Which of 13 crystals that contain tin has a mean nearest-neighbour distance of 2.4684 Å, within 0.0080 Å? I calculated the mean nearest-neighbour distance with GFN1-xTB in tblite, one candidate at a time. The mean atomic mass of each candidate is already known and is listed below.

```
candidate,structure,mean atomic mass (u)
Si3Ge4Sn3,R3m,73.09
Ge11Sn,P3m1,76.47
Si3Sn5,P-43m,84.73
GeSn3,P-4m2,107.19
Si4Ge4Sn3Pb,Cm,80.52
Si2GeSn,P-6m2,61.88
Si3Ge3Sn4,Imm2,77.70
Si4GeSn,C222_1,50.61
Si7GeSn2,R3m,50.66
Si3GeSn4,Pmm2,78.97
Si2Sn3,R3m,82.46
Si5Sn3,Cmm2,62.07
Si4Ge2SnC,Cm,48.54
```

Among crystals that contain tin, earlier results show that those with a higher mean atomic mass mostly have a larger mean nearest-neighbour distance. I used this to guide the choice.

For the first candidate, Si4Ge4Sn3Pb, the mean nearest-neighbour distance is 2.4906 Å.

That is too high, so I turned next to a crystal with a lower mean atomic mass: Si3Ge3Sn4, whose mean atomic mass is 77.70 u. It gives 2.5365 Å.

The rule of thumb failed for Si3Ge3Sn4, whose result moved away from the target. The mean atomic mass is not the only factor, so I went on with the search. Since the result is too high, the next candidate has a lower mean atomic mass. I chose Si5Sn3 (62.07 u), which gives 2.4715 Å.

I stopped at Si5Sn3, which gives 2.4715 Å and so meets the target.